To find which of 11 crystals of three elements reaches a minimum direct gap of 4.9 eV (within 0.1 eV), candidates were run one by one with MS2 in VASP 6.6.1. Relaxation of the crystal structures had been carried out with PBEsol beforehand. Each candidate's mean atomic mass is available beforehand, as listed here.

```
candidate  structure  mean atomic mass (u)
NbAlO4         P-4m2                 30.65
MgZn3S4         P3m1                 43.59
Ge2SiN4           Cc                 32.77
TaSbO5          I4mm                 54.67
Si3Ge4Sn        P3m1                 61.69
Sc4InN5         I4/m                 36.47
ZnSnP2         I-42d                 61.51
ZnCO3           R-3c                 25.08
PbTiO3          P4mm                 60.61
Sc2Si2O7        C2/m                 23.46
RbTcO4        I4_1/a                 41.08
```

Earlier results for crystals of three elements show that those with a higher mean atomic mass mostly have a smaller minimum direct gap. This guides the choice of candidates.

First up is NbAlO4, at 2.4 eV.

That is too low, so a crystal with a lower mean atomic mass is next: Sc2Si2O7, with a mean atomic mass of 23.46 u. It gives 5.2 eV.

Linear estimate from the last two results: a mean atomic mass of about 24.23 u. The closest candidate left is ZnCO3, at 25.08 u, which yields 4.9 eV.

The crystal meets the requirement, so no further candidates are checked. Total: three runs.